This example shows how to search 14 crystals that contain magnesium for an elastic constant C12 of 77 GPa, to within 5 GPa, by calculating the elastic constant C12 of one candidate at a time with SevenNet-0 in SevenNet. From earlier calculations we already know the volume per atom of each candidate:

```
candidate,structure,volume per atom (Å³)
MgCdSn2O6,R3,12.523
Mg3GaN,Pm-3m,16.411
MgCd2NiO4,P3m1,14.567
MgRu2,cubic Laves,16.135
Mg4CuS5,I4/mmm,17.223
Ba3Mg2HgB3O9F3,R3,14.700
MgZrNi2Sb2,R3m,19.168
Mg2HfTiO6,P4/mmm,12.409
Mg4CuSe5,I4/mmm,20.360
MgZnCd2O4,P4/mmm,12.056
MgZnCd2S4,R3m,23.841
Mg2GaPt,F-43m,16.416
MgCdTe2,P-4m2,35.380
MgZnSe2,R3m,25.275
```

Among crystals that contain magnesium, a larger volume per atom has mostly gone with a lower elastic constant C12 in earlier results, and this helps us decide what to try next.

Our first calculation is for Mg3GaN, and it gives 48 GPa. Since the value is too low, we look for a smaller volume per atom. MgCdSn2O6 has 12.523 Å³, and its result is 120 GPa. Using a linear estimate from the last two results, the target should lie at a volume per atom of about 14.845 Å³. The nearest candidate left is Ba3Mg2HgB3O9F3, at 14.700 Å³, which gives 68 GPa. If we draw a straight line through the last two results, the target falls at a volume per atom of roughly 14.323 Å³. The closest remaining candidate is MgCd2NiO4 (14.567 Å³), which gives 79 GPa. That is close enough to the target of 77 GPa, so the search ends with this crystal.